Finding a target ionisation energy among films that contain sulfur

Among 8 films that contain sulfur, I searched for an ionisation energy of 6.071 eV within 0.050 eV, running vdW-DF-C09 in SIESTA for one candidate at a time. Geometries come from an earlier relaxation with PBEsol. Earlier calculations give the following band gaps for the candidates:

```
candidate	crystal structure	film	band gap (eV)
Cd5Te2SeS2(11-20)	R3m	4.3 Å	2.263
CdPbSeS(11-20)	R3m	8.2 Å	1.302
CuAgS(100)	Cmcm	3.9 Å	2.595
KCSN(010)	Pbcm	6.6 Å	4.365
Pb5Te2Se2S(11-20)	R3m	4.4 Å	1.444
MgZn4Se4S(11-20)	R3m	4.0 Å	2.872
Mg2Si2SO5(100)	–	12 Å, S at the surface	2.525
RbInS2(110)	I-42d	7.8 Å	2.136
```

Among films that contain sulfur, a larger band gap has mostly gone with a higher ionisation energy in earlier results, so the search uses that.

CdPbSeS(11-20) first: 4.957 eV. Since the value is too low, a larger band gap is needed. MgZn4Se4S(11-20), with 2.872 eV, gives 6.051 eV. This crystal meets the target within the tolerance. Total: two runs.